**Candidates from crystals of three elements for a required mean nearest-neighbour distance**

Aim: among 9 crystals of three elements, find one with a mean nearest-neighbour distance of 2.0055 Å (tolerance 0.0400 Å). Each candidate is calculated in turn with PBEsol, using VASP 6.6.1. The table gives the mean atomic mass of every candidate, already known before the search.

```
candidate	structure	mean atomic mass (u)
Pb4Bi2O	I4/mmm	180
GaCd3N	Pm-3m	84
LaZnPd2	P6_3/mmc	104
NiPd3Si8	Pmmm	50
CrFeB4	P-6m2	25
Al4CuAu	I422	61
HfNbB4	Pmmm	52
GeSnO4	P-6m2	43
Rb3KI4	Pm-3m	100
```

Within crystals of three elements, earlier results suggest that a higher mean atomic mass mostly means a larger mean nearest-neighbour distance. Candidates picked with that in mind.

The first crystal calculated is Al4CuAu, giving 2.6071 Å. Since the last result is too high, tried CrFeB4 (a lower mean atomic mass, 25 u) and got 1.8664 Å. A straight line through the last two results puts the target at a mean atomic mass of about 32 u. Nearest of those left is GeSnO4, at 43 u, and it gives 1.7700 Å. The result for GeSnO4 runs counter to the rule and away from the target, which shows the mean atomic mass is not all that matters. The search goes on. Since the last result is too low, tried HfNbB4 (a higher mean atomic mass, 52 u) and got 2.0125 Å. This is the crystal sought (target 2.0055 Å). Search stopped after four runs.